### Screening point defects in crystals that contain nitrogen by substitution energy

Here the question is which of 16 point defects in crystals that contain nitrogen reaches a substitution energy of 5.366 eV, within 0.300 eV. We answer it by calculating one candidate after another with PBE in VASP. Earlier calculations give the change in volume per atom of each candidate, as the table below lists.

```
candidate   crystal structure                      defect  change in volume (%)
Ta5NbN3                    Cm   O-doped, cell of 27 atoms                   0.2
Ga6AsN5                  P31m  Si-doped, cell of 36 atoms                  -0.1
AlGa3AsN3                P3m1   O-doped, cell of 32 atoms                   1.3
HfGeSn2N4                  Cm  Al-doped, cell of 32 atoms                  -0.7
ScAl2InN4                 I-4  Sn-doped, cell of 32 atoms                   0.8
NbMoN2               P6_3/mmc  Pb-doped, cell of 32 atoms                   3.1
ZrN                 rock salt  Sc-doped, cell of 32 atoms                  -0.4
Ga2InN3                    R3  Al-doped, cell of 24 atoms                  -3.6
B4P3N                   P-43m  Se-doped, cell of 32 atoms                   1.5
Zr2AlN               P6_3/mmc  Ga-doped, cell of 32 atoms                  -0.2
B3AsN2                     Cm  Be-doped, cell of 36 atoms                   0.1
ZrHf2TiN4                P2/m  Sn-doped, cell of 32 atoms                   3.1
TaNO                   P2_1/c   F-doped, cell of 24 atoms                   0.6
NaLiN2O6                  R-3  Cd-doped, cell of 40 atoms                   4.2
Si3GeSn2N8                 Pm  Sb-doped, cell of 28 atoms                   5.8
Y3Sc2AlN6                P3m1  Ti-doped, cell of 36 atoms                  -1.4
```

The search draws on a trend among point defects in crystals that contain nitrogen: in earlier results, those with a larger change in volume per atom mostly show a higher substitution energy.

The search starts with Si-doped Ga6AsN5, whose substitution energy comes out at 0.093 eV.

Since the value is too low, the search moves to Pb-doped NbMoN2, whose change in volume per atom is larger at 3.1 %. Its result is 5.427 eV.

This crystal fits the target of 5.366 eV, and the search concludes after two runs in total.